This search concerns Nb4AlTe8 (F-43m) and its strain normal to the plane. The target is 1.554 %, with a tolerance of 0.300 %. The setting to vary is the biaxial strain in the (111) plane, and the runs use PET-OMAD-S in UPET 0.3.1. Runs can be carried out at -3, -1.5, +1.5 and +3 % and at no other settings.

A first calculation at -3 % yields 2.632 %. At this point the value is too high. The relevant fact is that a crystal that is stretched in a plane usually gets thinner across it. This points to -1.5 % as the next setting. The run gives 1.387 %. The result falls inside the tolerance. The search is complete.